The goal is the biaxial strain in the (001) plane that brings the volume per atom of TiVW2N2 (C222_1) to 11.75 Å³, with a tolerance of 0.02 Å³. The runs use PET-OMat-S in UPET. For this question, the workflow performs runs at -3, -2, -1 and 0 % and at no intermediate setting.

Starting at 0 %, the calculation gives 11.89 Å³. The current result is too high, and stretching a crystal usually gives it more volume. The next run therefore uses -2 % and yields 11.58 Å³.

A linear estimate from the last two runs puts the target near -0.9 %. We run at -1 %, the closest available setting, and obtain 11.74 Å³. This lies within the tolerance of the target, so the search ends here.